The aim is to identify which of 11 crystals that contain chromium has a volume per atom of 11.56 Å³, to within 0.20 Å³. The volume per atom is calculated with LDA in VASP, one candidate at a time. Each candidate is listed below together with its mean atomic mass, which is already known.

```
candidate     structure  mean atomic mass (u)
Cr2O3              R-3c                 30.40
V2MnCrO8           C2/m                 28.07
CrSi2            P6_422                 36.06
Cr2GaC         P6_3/mmc                 46.43
Cr2As            P4/nmm                 59.64
Sr4Cr2WMoO12     I4/mmm                 46.31
ZrCrN2             R-3m                 42.81
ZnCr2Se4         spinel                 69.32
ZrCrN2           P4/mmm                 42.81
CrGa4Fe2WGe4      I-42m                 76.41
LiCrO2             C2/m                 22.73
```

As earlier results for crystals that contain chromium show, those with a higher mean atomic mass mostly have a larger volume per atom as well, and this relationship informs the order in which candidates are examined.

As the first candidate, Cr2O3 is calculated, yielding a volume per atom of 8.86 Å³.

Since the result falls short of the target, the next candidate is chosen with a higher mean atomic mass. This is Sr4Cr2WMoO12, with a mean atomic mass of 46.31 u, and its calculation yields 11.51 Å³.

The result matches the target of 11.56 Å³ within the tolerance, so this crystal is identified as the one sought.